The question here is which biaxial strain in the (10-10) plane brings the volume per atom of Zr3CN (R3c) to 14.823 Å³ within 0.030 Å³, and we address it with PBE in Quantum ESPRESSO. Because the runs could be performed only at -1, 0, +1 and +2 %, the search for the wanted value is restricted to these settings.

At 0 %, the initial run gives 14.996 Å³. The value so far was too high. Because stretching a crystal usually gives it more volume, the next run used −1 %, which gave 14.819 Å³. That is close enough to the target of 14.823 Å³, and the search is complete after two runs.